Which of the crystals of two elements has the wanted mean nearest-neighbour distance

Among 14 crystals of two elements, we look for one with a mean nearest-neighbour distance of 2.6223 Å, to within 0.0500 Å. Each candidate is calculated in turn with PBE+D2, using Quantum ESPRESSO 7.5.

The following table shows the mean atomic mass, which is known for every candidate.

```
candidate,structure,mean atomic mass (u)
GeO2,Fd-3m,34.88
ScAl3,Cu3Au type,31.48
BP,Fmm2,20.89
NbMo,R-3m,94.43
CuI,wurtzite,95.22
SbTe,P-3m1,124.68
SiO2,Fd-3m,20.03
CoAg,WC type,83.40
TiO2,P3_221,26.62
MoN,P6_3mc,54.98
MoSi2,fluorite,50.71
FeTe,NiAs type,91.72
SrCl2,fluorite,52.84
ZrSi,zinc blende,59.65
```

In earlier results for crystals of two elements, the mean atomic mass and the mean nearest-neighbour distance mostly rise together: a higher mean atomic mass tends to come with a larger mean nearest-neighbour distance. This informs which candidate we take.

Our first choice is GeO2. The result is 1.7312 Å. Too low. The next candidate, NbMo, has a higher mean atomic mass of 94.43 u and gives 2.7153 Å. A straight line through the last two results puts the target at a mean atomic mass of about 88.80 u. Of the remaining candidates, FeTe comes nearest (91.72 u), and it gives 2.6015 Å. The search is complete after three runs, since this crystal meets the requirement.